We have 10 crystals of space group I2_12_12_1 and want one whose volume per atom is 20.67 Å³, plus or minus 0.30 Å³. One candidate at a time, we calculate it with HSE06 in the unnamed code. What we already know for every candidate is the mean atomic mass, listed here.

```
candidate    mean atomic mass (u)
SiGe2SnC4                   42.51
AlAgSeS                     61.47
Zn2HgS3                     71.25
Zn2CdSe3                    80.01
ZnSiSbAs                    72.54
Al3AgAsPTe2                 68.74
LiGaSeS                     46.92
CdGeAsP                     72.73
MgSiSbAs                    62.27
Zn2HgTe3                   119.02
```

We can lean on what is known for crystals of space group I2_12_12_1. There, those with a higher mean atomic mass have mostly shown a larger volume per atom, and this guides the choice. The first candidate is MgSiSbAs, which gives 26.55 Å³. We're over the target, so the next candidate should have a lower mean atomic mass. SiGe2SnC4 has 42.51 u, and it comes out at 12.32 Å³. A linear estimate from the last two results points to a mean atomic mass of roughly 54.10 u. So we take LiGaSeS, whose mean atomic mass is 46.92 u, and get 21.63 Å³. We've now done three runs, and it's worth stepping back. The pattern in the results, together with the search rule, points to a mean atomic mass between 42.51 u and 46.92 u. When we check the candidates we haven't run yet, none of them has a value there. So we stop here without a match, and the closest result remains 21.63 Å³ for LiGaSeS.